Which of 10 crystals that contain phosphorus has a band gap of 1.1 eV, within 0.1 eV? The band gap is calculated for one candidate at a time with LDA in GPAW 26.7.0. The structures used here come from an earlier relaxation with PBEsol.

The table below lists the mean atomic mass already known for each candidate.

```
candidate     structure  mean atomic mass (u)
InP         zinc blende                  72.9
GaIn2P3            P3m1                  65.4
LiZnPS4             I-4                  33.1
Ag6AsP           P4/mmm                  94.1
AlInAsP            Pmm2                  61.9
Al4SbAs2P          Amm2                  51.3
MoP           NiAs type                  63.5
AlGa2AsP2         I-4m2                  50.5
Al2In2AsP3         Fmm2                  56.4
In8AsP7            Fmm2                  75.6
```

Among crystals that contain phosphorus, a higher mean atomic mass mostly goes with a smaller band gap, according to earlier results. The search uses this. Run 1 is GaIn2P3. Its band gap is 0.4 eV. The result falls short of the target. Next is a crystal with a lower mean atomic mass, AlGa2AsP2 (50.5 u), which gives 1.3 eV. The straight line through the last two results reaches the target at a mean atomic mass of about 53.8 u, and Al4SbAs2P (51.3 u) is closest among those left. It gives 0.6 eV. The search stops here with no match. For the mean atomic mass, the results so far and the search rule give a range of 50.5 u to 51.3 u, which contains no untried candidate. In total, three runs were made, and the closest was AlGa2AsP2 with 1.3 eV.